**Setting biaxial strain in the (111) plane for a target minimum direct gap in SnO2 (Pa-3)**

This entry seeks the biaxial strain in the (111) plane at which SnO2 (Pa-3) has a minimum direct gap of 0.483 eV. A deviation of 0.020 eV is accepted. The runs use PBEsol in SIESTA. Relaxation of the structures was done separately, with PBE. Runs are available only at the following settings: -2, -1, 0, +1 and +2 %.

The search starts at 0 %. The value there is 0.409 eV.

The target is higher. With one run only, the way to go is unclear. The next run is at −1 %. It gives 0.479 eV.

This value counts as a match for the target of 0.483 eV. The search ends here.